At which pressure does the mean nearest-neighbour distance of IrRu6 (P-3m1) reach 2.622 Å, within 0.001 Å? Calculations with PBEsol in VASP answer this. Runs can be made at 0, 1.5, 3 and 6 GPa only.

The first run, at 0 GPa, gives 2.629 Å.

The result so far was too high. Since pressure usually brings the atoms closer together, the next run used 1.5 GPa. It gave 2.625 Å.

By a linear estimate, the target lies at about 2.6 GPa. The run is made at 3 GPa, the nearest possible setting. It yields 2.622 Å.

This is close enough to the target. The search took three runs in all.